To find which of 14 crystals of space group P4/mmm has a maximum zone-centre phonon frequency without LO shift of 577 cm⁻¹, within 10 cm⁻¹, we run PET-OMat-S calculations in UPET on one candidate at a time. The mean atomic mass of every candidate is already known:

| candidate | mean atomic mass (u) |
|---|---|
| Ba2VSbO6 | 54.3 |
| AlCo5Si4 | 43.4 |
| CoNi2Pd | 70.7 |
| Fe5Co3Ni2 | 57.3 |
| Ti2TaNbRu4 | 96.7 |
| Ti2CuPt | 88.6 |
| Mg3BN3 | 18.0 |
| Co2Ni9Pt | 70.1 |
| Nb3AlCu2 | 72.1 |
| W2SiN | 102.4 |
| SrLi4Se2I2 | 58.6 |
| Fe3Co2Pt | 80.1 |
| In2Rh | 110.8 |
| TiCoF6 | 27.6 |

We can use a trend from earlier results: in crystals of space group P4/mmm, a higher mean atomic mass usually comes with a lower maximum zone-centre phonon frequency without LO shift.

Candidate one is W2SiN, and its maximum zone-centre phonon frequency without LO shift is 500 cm⁻¹.

This lies below the target. A crystal with a lower mean atomic mass comes next, namely Ti2TaNbRu4 (96.7 u), and the result is 259 cm⁻¹.

Ti2TaNbRu4 does not follow the rule of thumb, since its result is further from the target. So mean atomic mass is only a rough guide, and the search continues. Since the value is too low, the next candidate has a lower mean atomic mass: Nb3AlCu2 with 72.1 u, giving 311 cm⁻¹.

Too low. We pick a crystal with a lower mean atomic mass, Ba2VSbO6 (54.3 u), and get 580 cm⁻¹.

This is the crystal we were looking for.